Finding the thickness of a film with (11-20) faces that gives ScAlN2 (P3m1) a chosen surface energy

The question is which thickness of a film with (11-20) faces brings the surface energy of ScAlN2 (P3m1) to 1.54 J/m², within 0.01 J/m². Runs with PBEsol in Quantum ESPRESSO 7.5 are used to find it. The search is restricted to 5, 6.7, 8.3 and 10 Å, since runs are possible at these settings alone.

A first calculation is made at 8.3 Å. It yields 1.57 J/m². Since the value is too high and one run gives no direction, the next run is at 10 Å. It yields 1.54 J/m². This value is within the tolerance. The search ends after two runs.